The question is at which pressure the lattice parameter c of Al2In2Sb3As (Imm2) reaches 11.9066 Å, within 0.0200 Å. This is answered by calculations with r2SCAN in the unnamed plane-wave code. Only a fixed set of settings can be used for the runs, namely 0, 0.5, 1 and 2 GPa.

A first calculation was made at 0 GPa, giving 12.1323 Å. The value so far is too high. Since pressure usually shortens the lattice parameters, the next run uses 1 GPa, which gives 11.8985 Å.

This falls within the tolerance, so the search is complete after two runs. If the runs are interpolated, exactly 11.9066 Å corresponds to about 0.965 GPa.